### Finding the biaxial strain in the (001) plane that gives InAlSb2 (P-4m2) a chosen mean nearest-neighbour distance

The question is at which biaxial strain in the (001) plane the mean nearest-neighbour distance of InAlSb2 (P-4m2) reaches 2.7224 Å, within 0.0008 Å. Calculations with MACE-MPA-0 in MACE 0.3.16 answer it. The calculations cover only the settings -2.25, -1.5, -0.75 and 0 %.

Starting at 0 %, the value is 2.7388 Å. The result so far is too high. Since stretching a crystal usually moves its atoms apart, the next setting is -0.75 %. It gives 2.7332 Å. A straight line through the last two runs reaches the target at about -2.20 %. The nearest setting available is -2.25 %. It gives 2.7222 Å. This meets the target of 2.7224 Å within the tolerance. The search is complete.